The question is which of 13 crystals of space group P3m1 reaches a density of 6.831 g/cm³, with a tolerance of 0.100 g/cm³. rev-vdW-DF2 calculations in Quantum ESPRESSO 7.5 test one candidate at a time. Already available for each candidate is its mean atomic mass, as follows.

| candidate | mean atomic mass (u) |
|---|---|
| TiSnTe2Se2 | 96.6 |
| Ti2Re2Se7S | 87.8 |
| Cu2SnPbTe5 | 121.2 |
| Sn5Se7S3 | 82.8 |
| CdSiNCl | 47.5 |
| NbMoSe3S | 76.3 |
| PtMo3Te3Se5 | 105.0 |
| HfSeS | 96.5 |
| Mo2TeSeS2 | 77.1 |
| Ge2SbAsS5 | 55.8 |
| GeSeS | 61.2 |
| AuBiNF | 109.7 |
| ZrGe2PbTe5 | 120.2 |

Among crystals of space group P3m1, a higher mean atomic mass mostly goes with a higher density, according to earlier results. The choice of candidate follows this. The search starts with Ge2SbAsS5, which gives 4.354 g/cm³. That is too low, so a crystal with a higher mean atomic mass comes next: HfSeS, with 96.5 u. It gives 6.817 g/cm³. It is therefore the crystal that was sought, and no further candidates need checking.